The objective was a volume per atom of 15.71 Å³, within 0.50 Å³, from one of 16 crystals with the Heusler structure. Candidates were calculated one after another in VASP with PBEsol.

For all candidates, the mean atomic mass was available beforehand, as listed below.

| candidate | mean atomic mass (u) |
|---|---|
| CuHgPt2 | 163.57 |
| Fe2ReSi | 81.50 |
| Li2AgGe | 48.59 |
| Fe2CoRh | 68.38 |
| TiInAu2 | 139.16 |
| Ca2AuAs | 88.01 |
| TbGaIn2 | 114.57 |
| Ni2RuPb | 106.41 |
| VFe2Si | 47.68 |
| TiTaFe2 | 85.13 |
| V2MnSi | 46.23 |
| TaNbAl2 | 81.95 |
| HfGaPd2 | 115.26 |
| CoNi2Si | 51.10 |
| ZnNi2Pb | 97.49 |
| VNi2Sn | 71.76 |

The candidates were ordered using a trend found in earlier results for crystals with the Heusler structure: those with a higher mean atomic mass mostly had a larger volume per atom.

1. A first calculation for Fe2ReSi returned 11.65 Å³.
2. With the result too low, the search moved to a higher mean atomic mass: HfGaPd2 (115.26 u), which gave 15.89 Å³.

This crystal matched the requirement, and the search ended after two runs.